Our target is an electron affinity of 2.082 eV for HfO2 (P4_2/nmc), with a tolerance of 0.010 eV. The quantity to vary is the thickness of a film with (100) faces. Calculations are done with PBE in Quantum ESPRESSO 7.5. Before these calculations, all structures had been relaxed with PBEsol. The allowed settings are 3.6, 5.3, 7.1 and 8.9 Å, and no others.

The first run is at 7.1 Å. It gives 1.966 eV.

The value falls short of the target. We do not yet know the direction of change, so a second run is made at 5.3 Å. The result is 2.081 eV. The tolerance is met. The search took two runs.